**Finding the pressure that gives MgZnSn2O4 (P4/nmm) a set band gap**

We look for the pressure that brings the band gap of MgZnSn2O4 (P4/nmm) to 1.128 eV, to within 0.010 eV, with PBE+D3(BJ) calculations run in the unnamed code. Only 0, 1, 2, 3 and 4 GPa are available as settings for the runs.

We start at 0 GPa and obtain 1.397 eV. Since the first run, at an extreme setting, came out too high, the search can only move in one direction. 2 GPa is next and yields 1.329 eV.

The step was in the right direction but fell short. Continuing to 4 GPa gives 1.134 eV. That meets the target 1.128 eV within the tolerance. Search complete after three runs.